**A search over the pressure for a target lattice parameter a of W2Te3Se (P3m1)**

For W2Te3Se (P3m1), I determine with PBE+D3(BJ) calculations in the unnamed plane-wave code the pressure at which the lattice parameter a comes to 3.3872 Å within 0.0040 Å. I could only run calculations at 0, 2, 4 and 6 GPa, so the answer is restricted to these settings.

At 0 GPa, the first calculation yields 3.4427 Å. At this point my result was too high. It is known that pressure usually shortens the lattice parameters, so the next setting I chose was 2 GPa, and it yielded 3.4142 Å. The last two runs, joined by a straight line, put the target at roughly 3.9 GPa. At 4 GPa, the nearest available setting, I find 3.3887 Å. This is close enough to 3.3872 Å to meet the tolerance, and I stopped there.